## Target formation energy: a search among crystals that contain aluminium

This workflow searches 14 crystals that contain aluminium for a formation energy of −0.955 eV/atom, accepting results within 0.100 eV/atom. Each candidate is calculated in turn with r2SCAN+D3(BJ)-ATM in the unnamed plane-wave code.

Each candidate's mean nearest-neighbour distance has already been calculated. The values are summarised in the table below.

| candidate | structure | mean nearest-neighbour distance (Å) |
|---|---|---|
| Al2O3 | R-3c | 1.8523 |
| BaZrAl2O6 | R32 | 1.9914 |
| Al5SbAs4 | Imm2 | 2.4695 |
| Al2O3 | C2/m | 1.7825 |
| Al2GaIn2P5 | R3m | 2.3912 |
| AlCuTe2 | Amm2 | 2.6950 |
| AlGa2InSb4 | Amm2 | 2.6712 |
| ZnAlInO4 | R3m | 1.9406 |
| LaAl2BiO6 | R32 | 2.0080 |
| AlGaCu2S4 | I-42m | 2.2739 |
| AlInCdO4 | R3m | 1.9896 |
| Al3CuP2Se2 | P-4m2 | 2.3748 |
| AlInO3 | R3c | 1.9257 |
| LaY3Al4O12 | Im-3m | 2.0011 |

In earlier results for crystals that contain aluminium, crystals whose mean nearest-neighbour distance is larger mostly have a formation energy that is higher as well. This trend steers the search.

The search starts with AlInO3. Its formation energy comes out at −2.557 eV/atom. Too low. The next choice is AlGaCu2S4, whose mean nearest-neighbour distance of 2.2739 Å is larger, and it yields −0.885 eV/atom. As this falls within the tolerance, the search ends with this crystal after two runs.